**Biaxial strain in the (0001) plane as a means of fixing the mean nearest-neighbour distance of Sc4InN5 (R-3m)**

For Sc4InN5 (R-3m), the biaxial strain in the (0001) plane is sought that gives a mean nearest-neighbour distance of 2.233 Å, with a tolerance of 0.002 Å. All runs use PBE in VASP. Calculations can be carried out at the following settings only: -3, -2, -1 and 0 %.

First setting: 0 %. Result: 2.268 Å.

At this stage the result is too high, and stretching a crystal usually moves its atoms apart. Setting -2 % is therefore run next. It gives 2.245 Å.

Drawing a straight line through the two latest results puts the target near -3.0 %, so the next run is at -3 %. It gives 2.233 Å.

That lies within the tolerance, and no further runs are needed.

For reference, the complete set of runs is given below in the order of execution.

| strain (%) | mean nearest-neighbour distance (Å) |
|---|---|
| 0 | 2.268 |
| -2 | 2.245 |
| -3 | 2.233 |